This search looks for a minimum direct gap of 2.1 eV, within 0.1 eV, among 10 crystals that contain selenium. Each candidate is calculated in turn, using LDA in CP2K 2026.2. Before these calculations, all structures had been relaxed with r2SCAN+D3(BJ).

The table lists the mean atomic mass of each candidate. These values are already known.

```json
[
  {"candidate": "ScSiSe3 (R-3)", "mean atomic mass (u)": 62},
  {"candidate": "SeC2S2N2 (Pnma)", "mean atomic mass (u)": 28},
  {"candidate": "Ti2Sn3Se5S5 (Cm)", "mean atomic mass (u)": 67},
  {"candidate": "Ga3InSe4 (P3m1)", "mean atomic mass (u)": 80},
  {"candidate": "GaSe (P6_3/mmc)", "mean atomic mass (u)": 74},
  {"candidate": "Sn3Se5S (Cm)", "mean atomic mass (u)": 87},
  {"candidate": "BiSbTe2Se (Cm)", "mean atomic mass (u)": 133},
  {"candidate": "In4Se3S (P3m1)", "mean atomic mass (u)": 91},
  {"candidate": "Ga2InTeSe2 (Cm)", "mean atomic mass (u)": 90},
  {"candidate": "Cu2Bi2SeSO2 (P4mm)", "mean atomic mass (u)": 86}
]
```

Among crystals that contain selenium, a higher mean atomic mass mostly goes with a smaller minimum direct gap. Earlier results show this, and the search uses it. First we calculate BiSbTe2Se. The minimum direct gap is 0.4 eV. Below the target, so we move to a lower mean atomic mass. Ti2Sn3Se5S5 has 67 u and gives 0.5 eV. The result is below the target. Next is SeC2S2N2, whose mean atomic mass is lower, at 28 u. It gives 2.1 eV. This crystal meets the target of 2.1 eV. The search ends here.